Search over biaxial strain in the (0001) plane for a target Fermi velocity of Ca2P (R-3m)

Calculations with WC in ABINIT 10.8.3 are used to find the biaxial strain in the (0001) plane at which the Fermi velocity of Ca2P (R-3m) comes to 3.07 ×10⁵ m/s, within 0.01 ×10⁵ m/s. Prior to these calculations, all structures were relaxed with r2SCAN+D3(BJ). For this question, results can be obtained at -1.5, -1, -0.5 and 0 % only.

A first run was made at 0 %, giving 2.91 ×10⁵ m/s. The first run used an extreme setting and gave too low a value. The search can therefore proceed in one direction only, and −1 % is selected next. The result is 3.02 ×10⁵ m/s.

According to a straight line through the last two points, the target lies at about −1.45 %. A run at the nearest setting, −1.5 %, yielded 3.07 ×10⁵ m/s. The tolerance is met, so the search is ended here.